Which biaxial strain in the (001) plane puts the mean nearest-neighbour distance of ZrHfNb2O8 (Pmm2) at 2.064 Å, within 0.001 Å? Calculations with PBE in Quantum ESPRESSO settle it. Runs are only available at 0, +0.75, +1.5 and +2.25 %.

At 0 % the result is 2.050 Å. Stretching a crystal usually moves its atoms apart. With the current value too low, that points to +0.75 %, and the run there gives 2.057 Å. A linear estimate from the last two runs points to about +1.50 %, so I ran the nearest setting, +1.5 %: 2.065 Å. That is within the tolerance, so the search stops here.